# Reaching a target maximum atomic spin moment in Fe5Ni4Pt3 (Pm) by adjusting the biaxial strain in the (001) plane

Using PBEsol in VASP, we look for the biaxial strain in the (001) plane that brings the maximum atomic spin moment of Fe5Ni4Pt3 (Pm) to 2.833 μB, with a tolerance of 0.006 μB. The available settings are limited to -2.4, -1.2, 0, +1.2 and +2.4 %.

At 0 %, the first calculation yields 2.796 μB.

Too low so far. To see which way the value moves, we make a second run at −2.4 %, which gives 2.744 μB.

The last two runs, joined by a straight line, put the target at roughly +1.7 %. At +1.2 %, the closest setting to that, the result is 2.829 μB.

That is within the tolerance, so the search ends here.